Searching among crystals that contain nitrogen for a target band gap

Task: among 9 crystals that contain nitrogen, find one with a band gap of 1.75 eV to within 0.08 eV. Candidates are calculated one after another with vdW-DF-cx in SIESTA. The structures used here were relaxed with rev-vdW-DF2 first. Known mean atomic mass values for the candidates:

| candidate | mean atomic mass (u) |
|---|---|
| B8SbN7 (Fmm2) | 19.14 |
| AlB3N4 (Pm) | 14.43 |
| In3B5N8 (Pmm2) | 31.91 |
| ScBN2 (C2/m) | 20.95 |
| B8PN7 (Fmm2) | 13.47 |
| B8AsN7 (Fmm2) | 16.22 |
| Ga2PN (P-6m2) | 46.11 |
| Al3B2AsN6 (P3m1) | 21.79 |
| Ga3B3P2N4 (P3m1) | 29.96 |

Among crystals that contain nitrogen, a higher mean atomic mass mostly goes with a smaller band gap in earlier results. We use that to guide the choice. Ga3B3P2N4 goes first and gives 0.00 eV. Too low, so we chose B8PN7, with a lower mean atomic mass of 13.47 u. It gives 2.05 eV. Going by a linear estimate, the target sits at a mean atomic mass of about 15.88 u. We ran B8AsN7 (16.22 u), the closest left, and got 1.80 eV. So this crystal is the one the search was after. Done after three runs.